It was to be determined at which pressure the change in volume per atom of TiRu (CsCl type) comes to -4.26 % within 0.20 %. Calculations were performed with UPET at the PET-OMat-S level. Calculations can be performed only at the following settings: 2.5, 5, 7.5 and 10 GPa.

The starting point was 7.5 GPa, for which -3.35 % was found. With the value above the target and only one run available, a second point was required. At 10 GPa, -4.34 % was obtained. The tolerance is met, and the search is concluded with two runs in total. Interpolation between the runs places the exact target of -4.26 % at about 9.80 GPa.